We want the biaxial strain in the (001) plane that brings the in-plane stress of WB (I4_1/amd) to −10.52 GPa, to within 1.00 GPa. Calculations with r2SCAN in VASP are used to find it. In this workflow the setting can take the values -1.6, -0.8, +0.8 and +1.6 % and nothing in between.

Our first setting is +0.8 %. The result is 5.00 GPa.

So far the result is too high, and more stretching needs more tensile stress. The search therefore moves to −1.6 %, on the side that corrects this, and obtains −10.31 GPa.

This meets the target within the tolerance, and the search is complete after two runs.